Pressure as a control on the mean nearest-neighbour distance of AlRh (CsCl type)

Our target is a mean nearest-neighbour distance of 2.5713 Å for AlRh (CsCl type), within 0.0010 Å. We vary the pressure and calculate each setting with AM05 in VASP 6.6.1. We restrict the search to 0, 1.5, 3, 4.5 and 6 GPa, since these are the only settings at which a run is possible.

We start with 1.5 GPa and obtain 2.5657 Å.
The last value is too low, and pressure usually brings the atoms closer together. So we step to 0 GPa, where the calculation returns 2.5717 Å.
The result matches 2.5713 Å within the tolerance, which ends the search.
Exactly 2.5713 Å corresponds, by interpolation between the runs, to about 0.10 GPa.